# Finding the strain along [100] under uniaxial stress that gives Sr2TiO4 (I4/mmm) a chosen volume per atom

Which strain along [100] under uniaxial stress gives Sr2TiO4 (I4/mmm) a volume per atom of 13.781 Å³? A deviation of up to 0.009 Å³ is accepted. The volume per atom is calculated with rigid-ion Morse in LAMMPS. The choice of setting is limited to -1, 0, +1 and +2 %.

The first setting tried is 0 %. It yields 13.840 Å³.

So far the result is too high. We know that stretching a crystal usually gives it more volume. That points to -1 %, which gives 13.783 Å³. Close enough to the target of 13.781 Å³. The search ends after two runs.